To find a crystal with a bulk modulus of 71.9 GPa, within 4.0 GPa, among 9 crystals of space group Pa-3, the candidates are calculated successively with PBE in VASP 6.6.1. For each candidate, the formation energy has been determined in earlier calculations. These values are collected below.

```
candidate	formation energy (eV/atom)
PtP2	-0.72
FeS2	-0.51
PdSe2	-0.26
GaP	-0.25
SnS2	-0.12
PtSb2	-0.47
CoSb2	-0.02
SnO2	-1.54
PdAs2	-0.32
```

Previous results for crystals of space group Pa-3 indicate that the bulk modulus is mostly lower where the formation energy is higher. This relation informs the selection.

For PdAs2, the first candidate, the calculation yields 110.2 GPa.

This result is too high, so a crystal with a higher formation energy is taken next: SnS2, with a formation energy of -0.12 eV/atom. It gives 71.8 GPa.

The result matches the target of 71.9 GPa, so this crystal is the one sought.